Search over biaxial strain in the (001) plane for a target volume per atom of In4CuAg3 (Pmm2)

Calculations with PBE in VASP are used to find the biaxial strain in the (001) plane at which the volume per atom of In4CuAg3 (Pmm2) comes to 21.360 Å³, within 0.010 Å³. Calculations can be carried out only at the following settings: -0.75, 0, +0.75 and +1.5 %.

A first run was made at +1.5 %, giving 21.450 Å³.

Because stretching a crystal usually gives it more volume, a value that is too high indicates on which side the next setting should lie. The run is therefore made with 0 %. It gives 21.306 Å³.

A straight line through the last two runs reaches the target at about +0.56 %. The nearest available setting, +0.75 %, was run next and gave 21.359 Å³.

The result lies within the tolerance of the target, and no further runs are made. In total, three runs were required.